The elastic constant C11 of crystals that contain lutetium and the search for a match

There are 14 crystals that contain lutetium to choose from. We want one with an elastic constant C11 of 200 GPa, give or take 7 GPa. Each candidate is calculated in turn with PET-OMat-S in UPET.

For each candidate, the volume per atom comes from earlier calculations. They are listed here.

| candidate | structure | volume per atom (Å³) |
|---|---|---|
| TbLuTe2 | R-3m | 28.5 |
| LiLu4InS8 | F-43m | 24.0 |
| LuMnCoO4 | R3m | 12.4 |
| LuSc3N | Pm-3m | 19.9 |
| LuIn3C3 | P6_3/mmc | 16.3 |
| LuCd2Pt | P4/mmm | 20.9 |
| Lu2AgGe2 | P4/mbm | 20.7 |
| LaLuO3 | P-6m2 | 20.0 |
| Lu2FeRuSi2 | P-4m2 | 17.7 |
| LuRu | CsCl type | 18.5 |
| LuZrPt4 | F-43m | 18.0 |
| LaLuIr6B4 | P6/mmm | 13.7 |
| Lu3AsSe3 | R3m | 24.1 |
| LuMnRh2 | Heusler | 16.3 |

A rule of thumb guides the next pick. In earlier results for crystals that contain lutetium, those with a larger volume per atom mostly have a lower elastic constant C11.

First up is LuSc3N, with an elastic constant C11 of 90 GPa. Too low. LaLuIr6B4 has a smaller volume per atom, namely 13.7 Å³, so it comes next. It gives 429 GPa. Fitting a straight line to the last two results gives a volume per atom of about 17.9 Å³. So LuZrPt4 is next, at 18.0 Å³. Its result is 261 GPa. That is too high. So the next crystal should have a larger volume per atom. We pick LuRu, with 18.5 Å³. It gives 206 GPa. That matches the target of 200 GPa. The search ends here, after four runs.